Screening crystals of space group P3m1 by their effective electron mass

Which of 14 crystals of space group P3m1 has an effective electron mass of 0.40 mₑ, within 0.03 mₑ? To find out, the effective electron mass is calculated for one candidate at a time with PBE in Quantum ESPRESSO. It should be kept in mind that the geometries come from a prior relaxation with PBEsol.

The band gap of every candidate is already known from earlier calculations, as the following table shows.

| candidate | band gap (eV) |
|---|---|
| HfSi5C6 | 1.07 |
| ScGaO3 | 2.81 |
| ZnCdHgS3 | 0.55 |
| GaB3P2N2 | 0.59 |
| Zn2Cd4SeS5 | 0.75 |
| LuScO3 | 3.76 |
| YScInN3 | 1.19 |
| Al3Sb2As | 0.43 |
| Zn4TeSe3 | 0.60 |
| Si3GeO8 | 4.77 |
| TiGeC2 | 1.38 |
| Mg2Cd4SeS5 | 1.04 |
| Si3SnO8 | 3.24 |
| Al2CS | 1.62 |

Among crystals of space group P3m1, a larger band gap has mostly gone together with a larger effective electron mass in earlier results, and the search uses this to decide which candidate to try.

The first candidate is LuScO3, and its effective electron mass comes out as 1.03 mₑ. That result is too high, so a crystal with a smaller band gap comes next: Mg2Cd4SeS5, whose band gap is 1.04 eV. It gives 0.16 mₑ. Drawing a straight line through the two latest results, we expect the target near a band gap of 1.79 eV. The closest remaining candidate is Al2CS (1.62 eV), which yields 0.38 mₑ. Because this result meets the target of 0.40 mₑ within the tolerance, this crystal is the one the search was after.